Among 10 crystals of space group P-4m2, we searched for one with a minimum optical phonon frequency of 95.5 cm⁻¹, within 5.0 cm⁻¹, calculating one candidate at a time with UPET at the PET-OMat-S level.

For each candidate, the table below gives the bulk modulus obtained in earlier calculations.

| candidate | bulk modulus (GPa) |
|---|---|
| MnCo2Ni4Ru | 167.94 |
| HfSiC2 | 168.35 |
| ScAlGa2N4 | 162.28 |
| FeNi3Pt4 | 210.70 |
| Fe2Co3Ni3 | 175.14 |
| MnFeNi4Pt2 | 148.30 |
| NbSiC2 | 184.31 |
| In4SbP2N | 59.35 |
| Sc3Ta3Cd2 | 93.97 |
| GeSn2C | 65.75 |

Earlier results for crystals of space group P-4m2 show that those with a higher bulk modulus mostly have a higher minimum optical phonon frequency. This guides the choice among the candidates.

1. We began with GeSn2C, whose minimum optical phonon frequency comes out as 74.3 cm⁻¹.
2. As the result is too low, Sc3Ta3Cd2 was taken next because of its higher bulk modulus, 93.97 GPa, and it gives 80.1 cm⁻¹.
3. On a linear estimate, the target should be met at a bulk modulus near 168.90 GPa. HfSiC2, with a bulk modulus of 168.35 GPa, is the nearest of the remaining crystals and gives 201.1 cm⁻¹.
4. As the result is too high, MnFeNi4Pt2 was taken next because of its lower bulk modulus, 148.30 GPa, and it gives 94.8 cm⁻¹.

With this result, the search has found the crystal it was looking for, after four runs.